The aim is to find which of 8 crystals that contain arsenic has a shear modulus of 53 GPa, within 1 GPa. The shear modulus is calculated with SevenNet-l3i5 in SevenNet, one candidate at a time. Previous calculations supply the volume per atom of all candidates, as shown in the table below.

| candidate | structure | volume per atom (Å³) |
|---|---|---|
| AlGa2BAs2N2 | Pm | 15.0 |
| Al2In4As3P3 | P3m1 | 26.0 |
| TaWMo2As4 | Pmm2 | 16.8 |
| BaCuRuAs2 | I-4m2 | 21.1 |
| AlGaIn4As5P | Cm | 27.0 |
| In6Sb3As2P | P31m | 32.5 |
| Al4SbAsP2 | Pmm2 | 23.6 |
| B6Sb3As2P | P31m | 15.3 |

Previous work on crystals that contain arsenic indicates that a larger volume per atom usually accompanies a lower shear modulus. This relation helps decide which candidate to try next. We begin with Al2In4As3P3, for which the calculation gives 30 GPa. As the result falls short of the target, we turn to a crystal with a smaller volume per atom, namely TaWMo2As4 (16.8 Å³), which yields 53 GPa. That value is close enough to the target of 53 GPa, so this crystal is the one sought.